## Setting the density of states near the Fermi level of Ni (hcp) through the biaxial strain in the (0001) plane

The goal is a density of states near the Fermi level of 2.16 states/eV per atom for Ni (hcp), within 0.01 states/eV per atom. We look for the biaxial strain in the (0001) plane that gives it. The runs use revPBE in SIESTA. The catch is that runs exist for -1.5, 0, +1.5 and +3 % and for nothing in between.

First try: 0 %. That gives 2.07 states/eV per atom.

Too low. With only one point, the direction is unclear. A second run at -1.5 % gives 1.96 states/eV per atom.

From a straight line through the last two runs, the target sits at roughly +1.2 %. Running at +1.5 %, the closest option, gives 2.15 states/eV per atom.

This meets the target 2.16 states/eV per atom within the tolerance. No more runs are needed.

Here are all the runs from above, in the order they were made.

| strain (%) | DOS within 0.2 eV of the Fermi level (states/eV per atom) |
|---|---|
| 0 | 2.07 |
| -1.5 | 1.96 |
| 1.5 | 2.15 |